Problem: 9 crystals of space group P3m1 are candidates for a refractive index of 2.84, within 0.03. We calculate them one by one with PBEsol in ABINIT 10.8.3. Start from minimum direct gap, known for each candidate from earlier calculations.

| candidate | minimum direct gap (eV) |
|---|---|
| GaBN2 | 3.324 |
| YScGaN3 | 1.727 |
| YScN2 | 1.937 |
| YAlN2 | 2.395 |
| MgZnSe2 | 1.574 |
| LaLuO3 | 4.333 |
| ScAlInN3 | 2.179 |
| ScAlGaN3 | 1.982 |
| YScInN3 | 1.998 |

Earlier results for crystals of space group P3m1 show that a larger minimum direct gap mostly goes with a lower refractive index. This guides the choice.

The search begins with GaBN2, giving 2.34.

The result is below the target, so we move to a smaller minimum direct gap and take ScAlGaN3, at 1.982 eV. Result: 2.83.

This crystal meets the tolerance and ends the search.